Runs with PBE in the unnamed plane-wave code determine at which biaxial strain in the (001) plane the mean nearest-neighbour distance of Sc8Al2GaInN12 (P-1) equals 2.1688 Å, within 0.0030 Å. Our setup supports runs at -4.5, -3, -1.5 and 0 % only.

A first run at 0 % returns 2.1850 Å. The value so far is too high. Since stretching a crystal usually moves its atoms apart, the search moves to -1.5 %, which gives 2.1690 Å. That is within the tolerance, which ends the search after two runs.